I want to find the biaxial strain in the (0001) plane at which the mean nearest-neighbour distance of Zn8Se3S5 (P3m1) reaches 2.363 Å, within 0.001 Å, using r2SCAN calculations in VASP. For this, I am restricted to runs at -2, -1, 0, +1 and +2 %.

Run 1 at 0 %: 2.357 Å. So far the result is too low. I know that stretching a crystal usually moves its atoms apart, so the next setting to try was +1 %. It gave 2.364 Å. Close enough to 2.363 Å. Search done. Exactly 2.363 Å would come at about +0.86 %, interpolating between runs.